Calculations with optB88-vdW in SIESTA 5.4.2 are used to locate the pressure at which the mean nearest-neighbour distance of NiPtRu2 (P2/m) reaches 2.6523 Å to within 0.0020 Å. Runs are limited to 0, 3, 6 and 12 GPa, and no intermediate settings are available.

A first calculation is made at 12 GPa and gives 2.6348 Å. So far the value is too low. It is known that pressure usually brings the atoms closer together. The search therefore moves to 6 GPa, which gives 2.6531 Å. This value, 2.6531 Å at 6 GPa, meets the target of 2.6523 Å, so two runs were sufficient.